For Mg2ZnCdO4 (P3m1), the density should be 4.68 g/cm³, within 0.01 g/cm³. Which biaxial strain in the (0001) plane gives this? PET-MAD-S 1.6 calculations in UPET are used to find out. The available settings are -1.2, 0, +1.2 and +2.4 %, and no others.

First run: +1.2 %. Result: 4.64 g/cm³. The result is too low. Recall that stretching a crystal usually lowers its density. We therefore try 0 % and get 4.69 g/cm³. This meets the target 4.68 g/cm³. No further runs are needed. Interpolation between the runs puts exactly 4.68 g/cm³ at about +0.24 %.